Finding the share of Cd replaced by Zn that gives CdS (zinc blende) the wanted Young's modulus

We want the share of Cd replaced by Zn that brings the Young's modulus of CdS (zinc blende) to 58 GPa, allowing 2 GPa either way. Calculations with PET-OMat-S in UPET 0.3.1 settle this. The workflow supports runs at 0, 25, 50, 75 and 100 % and at no other settings.

At 100 %, the first run gives 87 GPa.

A first run at the outermost setting gave a value that was too high. The only way to go from there is toward the other end, so we tried 50 % next and got 65 GPa.

Drawing a straight line through the last two results puts the target at about 34 %. We run at 25 %, the closest setting available, and get 57 GPa.

This is close enough to the target of 58 GPa, and the search ends after three runs.